Finding the share of Ru replaced by Ag that gives Ru6WMo (P-6m2) a chosen density of states near the Fermi level

The share of Ru replaced by Ag is varied until the density of states near the Fermi level of Ru6WMo (P-6m2) comes to 0.92 states/eV per atom, within 0.02 states/eV per atom. The runs use r2SCAN in VASP. The available settings are 0, 5.56, 8.33 and 16.67 %, and no others can be run.

At 16.67 %, the first value is 0.74 states/eV per atom. The first result, from a setting at the edge of the range, falls short of the target. What is left lies on one side of that setting. The run with 8.33 % follows, and its result is 0.79 states/eV per atom. The last step went the right way but not far enough. The next run, further on at 5.56 %, gives 0.86 states/eV per atom. The target is still ahead in the same direction. The next run is at 0 %. It gives 0.97 states/eV per atom. The target of 0.92 states/eV per atom falls between two neighbouring settings, 0 % and 5.56 %. Neither result is close enough. The closer of the two is 0 %, which gives 0.97 states/eV per atom. Drawing a straight line between the results, the target corresponds to about 2.5 %.